## Tuning the volume per atom of MgSe (rock salt) by biaxial strain in the plane normal to [001]

Target: a volume per atom of 21.3 Å³ for MgSe (rock salt), within 0.1 Å³. Setting varied: biaxial strain in the plane normal to [001]. Method: PBE in the unnamed plane-wave code. Values are available at 0, +1.48, +2.61 and +4.98 %. Other settings have no entries.

The first run, at 0 %, gives 20.9 Å³. The current value is too low. The next setting is +1.48 %, because stretching a crystal usually gives it more volume. The result is 21.3 Å³. This matches the target of 21.3 Å³ within the tolerance. The search stops after two runs.